**On the choice of strain along [0001] under uniaxial stress that gives ZrHfN2 (P-6m2) a desired density**

Calculations with PBE in VASP are used to determine the strain along [0001] under uniaxial stress at which ZrHfN2 (P-6m2) attains a density of 10.29 g/cm³, to within 0.01 g/cm³. At our disposal are runs at the settings 0, +1.2, +2.4 and +3.6 % and at no others, and it is within this set that the answer has to be found.

The first run, at 0 %, gives 10.38 g/cm³. It is known that stretching a crystal usually lowers its density. With the current value too high, this fixes the side on which the search must continue, and the run with +2.4 % returned 10.22 g/cm³. A straight line through the last two runs reaches the target at about +1.4 %. The nearest available setting is +1.2 %, which gives 10.30 g/cm³. The result falls within the tolerance of the target, and the search is complete after three runs.